# Band gap of BN (P6_3/mmc) tuned by pressure

Calculations with r2SCAN+rVV10 in VASP were used to find the pressure that brought the band gap of BN (P6_3/mmc) to 4.70 eV, within 0.01 eV. We could run the calculations at 0, 2, 4 and 8 GPa, and at no other settings.

The series began at 0 GPa, with a result of 4.74 eV. The result of the first run, made at an end of the range of settings, was too high. That left only the settings on one side. 4 GPa was tried next and gave 4.67 eV. A straight line through the last two runs reached the target at about 2.3 GPa. The nearest available setting was 2 GPa, which gave 4.70 eV. The search ended here, since the result was inside the tolerance. Total: three runs.